To find which of 11 crystals that contain selenium reaches a shear modulus of 10.4 GPa (within 0.4 GPa), I ran SevenNet-l3i5+D3(BJ) in SevenNet on one candidate after another.

The table below lists the volume per atom of every candidate, as known from earlier calculations.

| candidate | structure | volume per atom (Å³) |
|---|---|---|
| Cd7HgSe2S6 | Cm | 26.2 |
| HgSe | zinc blende | 29.7 |
| HfSn2Se4S2 | Cm | 24.4 |
| Bi2Sb2TeSe3S2 | Cm | 27.3 |
| Na3AsSe3 | R3c | 23.9 |
| Zr2SeS3 | P3m1 | 22.8 |
| K2Se | antifluorite | 36.6 |
| ZnHgTeSe | R3m | 28.7 |
| GaInSeS | Pm | 25.7 |
| Mg3Zn2CdSe3S3 | P31m | 23.5 |
| GaIn3Te2Se2 | P3m1 | 31.4 |

Among crystals that contain selenium, a larger volume per atom has mostly gone with a lower shear modulus in earlier results. I relied on that when picking candidates.

1. For HfSn2Se4S2, my first candidate, the shear modulus is 17.3 GPa.
2. This is too high, so a crystal with a larger volume per atom is next: GaIn3Te2Se2, with 31.4 Å³. It gives 8.2 GPa.
3. Fitting a straight line to the last two results, the target should be at a volume per atom of roughly 29.7 Å³. The closest remaining candidate is HgSe (29.7 Å³), which gives 10.4 GPa.

So this is the crystal I was looking for.